This search looks for the biaxial strain in the (0001) plane at which NiAs (NiAs type) reaches a maximum zone-centre phonon frequency without LO shift of 249.9 cm⁻¹, within 1.0 cm⁻¹. I ran the calculations with PBE in the unnamed code. The available settings are limited to -2.4, -1.6, -0.8 and 0 %, and I have no runs at any other value.

I began with a run at 0 %, which gave 273.7 cm⁻¹. I started at the end of the available range and got a value that was too high. That leaves only the settings on one side, and I continued with −1.6 %, which gave 258.3 cm⁻¹. A straight line through the last two runs reaches the target at about −2.47 %. The nearest available setting is −2.4 %, which gave 249.5 cm⁻¹. The result lies within the tolerance of the target, so no further runs are needed.